A wanted mean nearest-neighbour distance for ZnTe (zinc blende) by adjusting the pressure

The aim is the pressure at which ZnTe (zinc blende) has a mean nearest-neighbour distance of 2.6263 Å, to within 0.0020 Å. Calculations use Stillinger-Weber in LAMMPS. Only the settings 0, 0.5, 1, 1.5 and 2 GPa are available for calculation, and no values in between can be run.

The first run, at 0 GPa, gives 2.6418 Å. It is known that pressure usually brings the atoms closer together. Because the current value is too high, the next run used 0.5 GPa and obtained 2.6333 Å. A straight line through the last two runs reaches the target at about 0.91 GPa. The nearest available setting, 1 GPa, gives 2.6252 Å. Since the result is within the tolerance, the search ends.